## Biaxial strain in the (0001) plane and the volume per atom of Hf6CoBi2 (P-62m)

The question addressed here is at which biaxial strain in the (0001) plane the volume per atom of Hf6CoBi2 (P-62m) comes to 20.302 Å³ within 0.050 Å³. Calculations with PET-OMAD-S in UPET 0.3.1 provide the answer. Runs can be carried out at -3, -1.5, 0, +1.5 and +3 %, and at no other setting.

The search begins at 0 %, where the result is 20.787 Å³. Physical reasoning fixes the next step. The present value is too high, and stretching a crystal usually gives it more volume, so the search continues with -1.5 %, giving 20.546 Å³. A linear estimate from the last two results places the target near -3.0 %. The closest setting available, -3 %, yields 20.335 Å³. This value lies within the tolerance of the target, so the search stops here.